Ta2O5 (C2/c): finding the biaxial strain in the (001) plane that gives the wanted volume per atom

Our target is a volume per atom of 11.72 Å³ for Ta2O5 (C2/c), within 0.01 Å³. We vary the biaxial strain in the (001) plane and calculate each setting with PBEsol in SIESTA. We restrict the search to -1.5, -1, -0.5 and 0 %, since the setup allows runs at these settings only.

We begin with a run at 0 %, which gives 11.81 Å³. The current value is too high, and stretching a crystal usually gives it more volume. The next run therefore uses -1 % and returns 11.68 Å³.

A linear estimate from the last two runs puts the target near -0.69 %. We run the nearest available setting, -0.5 %, and get 11.74 Å³. The search ends without a match. Settings -1 % and -0.5 % are neighbours and enclose 11.72 Å³, yet both miss the tolerance. Of the two, -0.5 % gives the closer value, 11.74 Å³, and a linear estimate places the target near -0.67 %.